## The biaxial strain in the (001) plane at which Ge5C3 (Cm) reaches a target volume per atom

At which biaxial strain in the (001) plane does the volume per atom of Ge5C3 (Cm) come to 14.665 Å³, within 0.040 Å³? Calculations with PBEsol, run in GPAW, are used to find out. The settings open to calculation are limited to -1.5, 0, +1.5 and +3 %.

The search begins at 0 %, which gives 14.385 Å³. At this stage the result is too low. It is known that stretching a crystal usually gives it more volume, so the search moved to +3 %, which gave 14.931 Å³. A linear estimate from the last two runs puts the target at roughly +1.5 %. The closest setting available is +1.5 %, and it gives 14.651 Å³. This meets the target within the tolerance, so the search is complete after three runs.